The goal here is to find, among 10 crystals that contain gallium, one with an elastic constant C13 of 123.33 GPa, within 4.00 GPa. Candidates were calculated one after another with SevenNet-0+D3(BJ) in SevenNet. Below, each candidate is listed with its volume per atom as found in earlier calculations.

\begin{tabular}{lr}
\hline
candidate & volume per atom (Å³) \\
\hline
Ga6In2Se5S3 (P3m1) & 24.8 \\
Al2Ga2SbAs3 (R3m) & 24.3 \\
LaGa2BiO6 (R3) & 12.0 \\
GaN (wurtzite) & 11.5 \\
GaInSe2 (P-6m2) & 27.3 \\
Y2AlGaO6 (R3) & 10.8 \\
GaInCu2O4 (P-3m1) & 12.5 \\
LuGa2InO6 (P-3m1) & 11.8 \\
ZnGaTlO4 (R3m) & 12.6 \\
Ga2In2TeSe3 (P3m1) & 28.4 \\
\hline
\end{tabular}

Earlier results for crystals that contain gallium show that those with a larger volume per atom mostly have a lower elastic constant C13. This guides the choice of the next candidate.

1. Starting with LuGa2InO6, the calculated elastic constant C13 is 131.40 GPa.
2. Too high, so we looked for a larger volume per atom. The choice is ZnGaTlO4, whose volume per atom is 12.6 Å³, and the result is 124.38 GPa.

The search is finished: this is the crystal that was sought, found after two runs.